The aim is to find the biaxial strain in the (110) plane at which Rh (fcc) has a density of 12.258 g/cm³, within 0.030 g/cm³. The density is calculated with r2SCAN in VASP. The settings at which a run can be performed are -2, -1, 0, +1 and +2 %, and no intermediate values are available.

The first run, at +2 %, gives 12.062 g/cm³. So far the result is too low. It is known that stretching a crystal usually lowers its density. The next setting is therefore 0 %, and it yields 12.414 g/cm³. By a linear estimate through the last two points, the target lies at about +0.9 %. The next run uses +1 % and yields 12.239 g/cm³. With this result inside the tolerance of the target, the search is complete.